Among 12 crystals that contain nickel, one with a mean nearest-neighbour distance of 2.307 Å to within 0.010 Å is sought. Each candidate in turn is calculated with r2SCAN in VASP. Below, each candidate is listed with its mean atomic mass, which is already known.

```
candidate,mean atomic mass (u)
Fe3NiB2 (Cmcm),41
NiIrGe2 (Pmc2_1),99
Ni2SiGe (Heusler),55
Ni8SiGe3 (Pmm2),60
NiPd (R-3m),83
NiCl3 (R-3c),41
NiPdPtSi6 (Imm2),59
V6CoNi (Pm-3),53
Co2NiPtGe4 (Pm),83
CoNiRu2Si8 (P2/m),45
Ni3IrSiGe3 (Pm),77
In2Ni3Au (P6/mmm),100
```

For crystals that contain nickel, previous results indicate that the mean nearest-neighbour distance is mostly larger where the mean atomic mass is higher. The search uses this to select candidates.

For Co2NiPtGe4, the first candidate, the calculated mean nearest-neighbour distance is 2.365 Å. Since the value is too high, Ni3IrSiGe3 is chosen next for its lower mean atomic mass of 77 u. It yields 2.349 Å. A straight line through the last two results suggests a mean atomic mass near 61 u. Ni8SiGe3, at 60 u, is the nearest remaining candidate and yields 2.342 Å. This is too high, so a crystal with a lower mean atomic mass comes next: Ni2SiGe, with a mean atomic mass of 55 u. It gives 2.484 Å. The rule of thumb fails for Ni2SiGe, whose result lies further from the target. Other things besides the mean atomic mass matter, and the search continues. Since the value is too high, Fe3NiB2 is chosen next for its lower mean atomic mass of 41 u. It yields 2.137 Å. By a linear estimate, a mean atomic mass of about 48 u should meet the target. Among the remaining crystals, CoNiRu2Si8 lies nearest with 45 u. Its result is 2.314 Å. This crystal is therefore the one sought, and the search ends.